**Selection of a crystal with a chosen density of states near the Fermi level from crystals that contain platinum**

Which of 13 crystals that contain platinum has a density of states near the Fermi level of 0.427 states/eV per atom, within 0.030 states/eV per atom? The density of states near the Fermi level is calculated with r2SCAN in the unnamed plane-wave code, one candidate at a time. For each candidate, the mean nearest-neighbour distance is already available from previous calculations.

```
candidate   structure  mean nearest-neighbour distance (Å)
CoPt3SiGe3         Pm                               2.4059
VPt              Pmma                               2.6637
VPt2             Immm                               2.6879
PdPt3Si3Ge         Pm                               2.4336
TiAlPt2          P4mm                               2.5828
PtIr          WC type                               2.7519
PtMo3           Pm-3n                               2.5660
Pt3Mo          I4/mmm                               2.7436
Li2GaPt         F-43m                               2.6046
PtMo             Pmma                               2.7292
Fe2PdPt5       I4/mmm                               2.7455
PtSnSb         Pmn2_1                               2.6717
Al3Ni2Pt       P4/mmm                               2.5150
```

Among crystals that contain platinum, a larger mean nearest-neighbour distance has mostly gone with a higher density of states near the Fermi level in earlier results. The choice of candidates follows this. VPt2 is calculated first and gives a density of states near the Fermi level of 0.646 states/eV per atom. To bring the value down, a candidate with a smaller mean nearest-neighbour distance is taken: TiAlPt2, at 2.5828 Å. The result is 0.444 states/eV per atom. This crystal fulfils the condition. The search ends after two runs.